### Biaxial strain in the (0001) plane as a control on the volume per atom of MgCdPI (P3m1)

For MgCdPI (P3m1), the goal is a volume per atom of 28.4 Å³ within 0.1 Å³, and the biaxial strain in the (0001) plane that gives it is sought through PET-OMAD-S+D3(BJ) calculations in UPET. Only the settings -1, -0.5, 0 and +0.5 % were available for the runs.

Starting at 0 %, the calculation gives 28.8 Å³. It is known that stretching a crystal usually gives it more volume. With the current value too high, this points to -0.5 %, and the result there is 28.6 Å³. Linear estimation from the last two runs gives about -1.00 %. At -1 %, the closest setting available, the result is 28.4 Å³. With this value inside the tolerance, the search stops after three runs.